Goal: find which of 11 crystals that contain silicon comes to a mean nearest-neighbour distance of 2.35 Å, within 0.02 Å. I ran PBEsol in VASP, one candidate after another.

The table below lists the mean atomic mass of each candidate, which was already known.

```
candidate     structure  mean atomic mass (u)
ZrSi4C5            P3m1                 26.36
La2MgSiO6           R-3                 42.62
Y2Si3N4O3       P-42_1m                 30.51
V3Cr3Si2            R32                 45.62
NiPd3Si4             R3                 61.29
Mg4SiGeSn2N8         P1                 34.21
Si7Sn                R3                 39.41
NiPd2PtSi3Ge         Pm                 77.94
PtMo6Si            Pm-3                 99.86
Zr2SiC             R-3m                 55.64
Si7SnC8              Cm                 25.71
```

I chose the next candidate using a trend from earlier results for crystals that contain silicon: where the mean atomic mass is higher, the mean nearest-neighbour distance is mostly larger as well. I began with La2MgSiO6 and got 1.95 Å. That is too low, so next is a crystal with a higher mean atomic mass: NiPd2PtSi3Ge, with 77.94 u. It gives 2.38 Å. Since the result is above the target, I picked NiPd3Si4, with a lower mean atomic mass of 61.29 u. Its result is 2.46 Å. For NiPd3Si4 the value went the wrong way despite its mean atomic mass. The rule of thumb does not hold every time, and I carried on. Since the result is above the target, I picked Zr2SiC, with a lower mean atomic mass of 55.64 u. Its result is 2.43 Å. To bring the value down I chose V3Cr3Si2, with a lower mean atomic mass (45.62 u). It gives 2.34 Å. That is close enough to 2.35 Å, so the search ends with this crystal.